### Choice of the biaxial strain in the (11-20) plane for a given band gap of Mg6ZnO7 (R-3m)

This section finds the biaxial strain in the (11-20) plane that gives Mg6ZnO7 (R-3m) a band gap of 3.38 eV. The tolerance is 0.01 eV. PBE calculations in VASP are used. The choice of setting is limited to -0.5, 0, +0.5 and +1 %.

A first calculation at 0 % yields 3.33 eV.

The result falls short of the target. With one point the direction is unknown, so we try +1 %, which gives 3.17 eV.

Drawing a straight line through the last two results gives about −0.31 %. At −0.5 %, the nearest setting, the result is 3.38 eV.

This is within the tolerance, so the search ends.

All runs described above are listed here in order.

```json
[
  {"strain (%)": 0, "band gap (eV)": 3.33},
  {"strain (%)": 1, "band gap (eV)": 3.17},
  {"strain (%)": -0.5, "band gap (eV)": 3.38}
]
```